# Search over strain along [001] under uniaxial stress for a target transverse strain in AlGaInAs3 (Cm)

Calculations with SevenNet-l3i5 in SevenNet 0.13.0 determine at which strain along [001] under uniaxial stress the transverse strain of AlGaInAs3 (Cm) comes to -0.18 % within 0.03 %. The available settings are limited to -1, -0.5, +0.5 and +1 %.

The search begins at -1 %, which gives 0.34 %. So far the result is too high. From physics, a crystal that is stretched in one direction usually shrinks across it. This points to -0.5 %, and the run gives 0.17 %.

A straight line through the last two runs reaches the target at about +0.53 %. The nearest available setting is +0.5 %, which gives -0.17 %. This value is within the tolerance, which ends the search.